### Which share of O replaced by Se sets the volume per atom of MgO (rock salt) to a given value

Target: volume per atom of MgO (rock salt) equal to 12.32 Å³ within 0.60 Å³, varying share of O replaced by Se. Method LAK, code VASP 6.6.1. The setting can only take the values 0, 25, 75 and 100 %.

I began at 0 % and got 9.27 Å³. Too low at the extreme setting means the remaining settings are all on one side. The next run uses 25 % and returns 12.61 Å³. That is close enough to 12.32 Å³ to be within the tolerance, so no further runs are needed. If exactly 12.32 Å³ is wanted, interpolating the runs gives roughly 22.8 %.